## Tuning the mean nearest-neighbour distance of Au5Sn (R32) by strain along [0001] under uniaxial stress

The aim was to find the strain along [0001] under uniaxial stress at which the mean nearest-neighbour distance of Au5Sn (R32) reached 2.9179 Å, within 0.0006 Å. This was done with HSE06 calculations in the unnamed code. Only the settings -0.75, 0, +0.75 and +1.5 % were available for the runs.

Starting at 0 %, the first result was 2.9298 Å.

The value lay above the target, but one run did not indicate the direction of change. A second run at +0.75 % gave 2.9238 Å.

Drawing a straight line through the last two results placed the target near +1.49 %. The closest setting available was +1.5 %, and it gave 2.9183 Å.

This met the target within the tolerance, which concluded the search.